### Search among crystals that contain selenium for a crystal with a specified density

Among 12 crystals that contain selenium, the aim was to find one with a density of 6.1 g/cm³ within 0.1 g/cm³. The density was calculated for one candidate at a time with rev-vdW-DF2 in VASP. For all candidates, the mean atomic mass had been determined previously. The values are listed below.

| candidate | structure | mean atomic mass (u) |
|---|---|---|
| V2Mo2Se7S | P3m1 | 73.22 |
| V3MoTe2Se6 | Pm | 81.48 |
| Mo4Te6SeS | P3m1 | 105.04 |
| Pd2TeSe3 | P2_1 | 96.23 |
| Re4Te5Se3 | P3m1 | 134.98 |
| CdSnTeSe | P4/nmm | 109.42 |
| Sb4As2Te3Se | Cm | 109.87 |
| Nb4Te7Se | Pm | 111.98 |
| WMo3Se8 | Pmm2 | 91.95 |
| ReGeSe2S2 | P3m1 | 80.15 |
| Ti3Te2Se2S2 | C2/m | 68.98 |
| Mo2Te3Se | P3m1 | 108.95 |

Earlier results for crystals that contain selenium showed that those with a higher mean atomic mass mostly had a higher density. This guided the choice of candidates. The search began with Re4Te5Se3, which gave 9.4 g/cm³. The next candidate, V2Mo2Se7S, was chosen for its lower mean atomic mass of 73.22 u, because the previous value was too high. It gave 6.1 g/cm³. With this result, the crystal that was looked for had been found.